We ask at which thickness of a film with (10-10) faces the band gap of CdTe (wurtzite) reaches 1.135 eV, within 0.030 eV. WC calculations in GPAW 26.7.0 answer this. Before these calculations, all structures had been relaxed with PBE. Calculations are available only at 4, 8.1, 12.1 and 16.1 Å.

Run one uses 8.1 Å and gives 1.329 eV.

This is too high. One run does not show which way to go. A second run at 16.1 Å gives 0.997 eV.

Runs at 8.1 Å and 16.1 Å bracket the target. We try 12.1 Å, between them, and obtain 1.135 eV.

This value is close enough to 1.135 eV. The search is complete after three runs.